Adjusting pressure to reach a given density in PbS (rock salt)

The pressure that brings the density of PbS (rock salt) to 7.921 g/cm³ ± 0.030 g/cm³ is sought, using PBEsol in Quantum ESPRESSO 7.5. Only the following settings are available for runs: 0, 1.5, 3 and 4.5 GPa.

The search begins at 0 GPa, with a result of 7.747 g/cm³. Pressure raises the density. As the value is too low, 1.5 GPa is the next setting to try. It gives 7.929 g/cm³. The result lies within the tolerance, and no further runs are needed.